The task in this entry is to find the biaxial strain in the (001) plane at which the mean nearest-neighbour distance of PbCO3 (Pnma) comes to 1.556 Å, with a tolerance of 0.001 Å. I use PBE in VASP. For this question I am restricted to runs at -1, 0, +1 and +2 %.

The run at 0 % comes first and gives 1.563 Å. The value is above the target. A single run does not tell me the direction, so I try +1 % next and get 1.560 Å. A straight line through the last two runs reaches the target at about +2.3 %. The nearest setting available is +2 %, which gives 1.556 Å. This meets the target of 1.556 Å within the tolerance, so no further run is needed.